This part records a search among 11 crystals of space group Cm for an electronic permittivity of 5.019, within 0.200. Each candidate was calculated on its own with PBEsol in VASP 6.6.1.

From earlier calculations I already have the band gap of every candidate. They are listed here:

```json
[
  {"candidate": "TiSiN2O", "band gap (eV)": 2.059},
  {"candidate": "ThZrTiO6", "band gap (eV)": 3.248},
  {"candidate": "Y2SiGeO7", "band gap (eV)": 4.453},
  {"candidate": "YScC3N6", "band gap (eV)": 2.006},
  {"candidate": "Mg3Zn3Te2Se4", "band gap (eV)": 1.441},
  {"candidate": "Al6As5P", "band gap (eV)": 1.325},
  {"candidate": "GaAl3N4", "band gap (eV)": 3.456},
  {"candidate": "Y2HfGeO7", "band gap (eV)": 4.294},
  {"candidate": "Be6Te5S", "band gap (eV)": 1.699},
  {"candidate": "KPH2SeO3", "band gap (eV)": 3.862},
  {"candidate": "NaPTeH2O3", "band gap (eV)": 2.848}
]
```

I chose candidates using a trend from earlier results for crystals of space group Cm. Within this group, a larger band gap is mostly accompanied by a lower electronic permittivity.

1. For the first candidate, Y2SiGeO7, I obtained 3.389.
2. Since the result was too low, the next candidate needed a smaller band gap. I chose GaAl3N4, with 3.456 eV, and got 4.838.

Since this result is within the tolerance, I stopped here. This is the crystal the search was for.